## Setting the band gap of GeO2 (rutile) by strain along [110] under uniaxial stress

The question is at which strain along [110] under uniaxial stress the band gap of GeO2 (rutile) reaches 2.58 eV, within 0.01 eV. I answered it with r2SCAN calculations in the unnamed code. The runs are limited to -2, -1, 0, +1 and +2 %.

The first run, at 0 %, gives 2.51 eV.

That lies below the target. A second run at +1 % was needed to find the direction. It gives 2.46 eV.

Drawing a straight line through the last two points puts the target near -1.4 %. The nearest setting I can use is -1 %. It gives 2.58 eV.

That is close enough to the target of 2.58 eV, and I stopped there.